Locating a crystal with a given band gap among crystals that contain indium

Using CP2K with PBE+D3(BJ), we calculate the band gap of 9 crystals that contain indium, one at a time, looking for a value of 0.48 eV within 0.07 eV. Before these calculations, all structures were relaxed using PBEsol. The table below lists the mean atomic mass of each candidate, which is already known.

\begin{tabular}{lr}
\hline
candidate & mean atomic mass (u) \\
\hline
Ga5InN6 (Cm) & 45.6 \\
GaInO3 (R-3) & 46.5 \\
Zn2Al3InO8 (R-3m) & 32.5 \\
GaIn3Sb4 (P3m1) & 112.7 \\
In2AsP (P-4m2) & 83.9 \\
Zn2GaInO5 (P6\_3/mmc) & 43.9 \\
InAgAuSn (Pmm2) & 134.6 \\
Ga2InN3 (Cm) & 49.4 \\
AlGaInN3 (P3m1) & 42.3 \\
\hline
\end{tabular}

Among crystals that contain indium, a higher mean atomic mass has mostly gone with a smaller band gap in earlier results. This helps us decide which candidate to try.

For InAgAuSn, the first candidate, the calculated band gap is 0.00 eV.

Since the value is too low, we try In2AsP, whose mean atomic mass is lower at 83.9 u. The result is 0.15 eV.

This is too low, so the next candidate should have a lower mean atomic mass: GaInO3, with 46.5 u. It gives 1.76 eV.

This is too high, so the next candidate should have a higher mean atomic mass: Ga2InN3, with 49.4 u. It gives 0.76 eV.

Over four runs, no crystal matched. Taking the results and the search rule together, the mean atomic mass of the crystal sought ought to lie between 49.4 u and 83.9 u. No candidate left untried has a value in that range, so the search ends here. The best result was 0.76 eV, for Ga2InN3.